Which of 8 films with (11-20) faces has an ionisation energy of 5.334 eV, within 0.020 eV? To find out, I calculated the ionisation energy with PBEsol+D3 in SIESTA 5.4.2 for one candidate after another. The geometries were relaxed with PBE in a separate step before I ran these calculations.

From earlier calculations I already have the band gap of every candidate. They are listed here:

| candidate | crystal structure | film | band gap (eV) |
|---|---|---|---|
| MgZn4SeS4(11-20) | R3m | 7.8 Å | 2.798 |
| Mg2ZnCdO4(11-20) | P3m1 | 8.4 Å | 1.472 |
| MgCd4Se5(11-20) | R3m | 8.7 Å | 1.657 |
| Zn2CdO3(11-20) | P3m1 | 5.1 Å | 1.334 |
| MgZnO2(11-20) | P3m1 | 8.2 Å | 2.125 |
| InN(11-20) | wurtzite | 9.0 Å | 0.436 |
| InCuO2(11-20) | P6_3/mmc | 6.7 Å | 0.298 |
| AlIn2As2P(11-20) | P3m1 | 4.2 Å | 1.847 |

The choice of candidates follows earlier results for films with (11-20) faces: there, those whose band gap is larger mostly have an ionisation energy that is higher as well.

The search began with MgZn4SeS4(11-20), which gave an ionisation energy of 6.087 eV.

That is too high, so I moved to a crystal with a smaller band gap: Zn2CdO3(11-20), at 1.334 eV. It gave 5.740 eV.

To bring the value down, I turned to a crystal with a smaller band gap. That was InN(11-20), at 0.436 eV, which gave 5.328 eV.

With this result within the tolerance, the search is over after three runs, and this is the crystal I was after.